Target for Se (P3_221): a density of 5.00 g/cm³, within 0.01 g/cm³. I change the biaxial strain in the (11-20) plane and calculate each setting with PBE+D3 in GPAW 26.7.0. The settings open to me are 0, +1.2, +2.4 and +3.6 %, and nothing else.

At 0 % the result is 5.13 g/cm³. So far the result is too high. I know that stretching a crystal usually lowers its density, so the next setting to try was +1.2 %. It gave 5.06 g/cm³.

By a straight line through the last two results, the target lies at about +2.2 %. I ran the nearest setting, +2.4 %, and got 5.00 g/cm³. Good enough: the result is within tolerance, and I made three runs in total.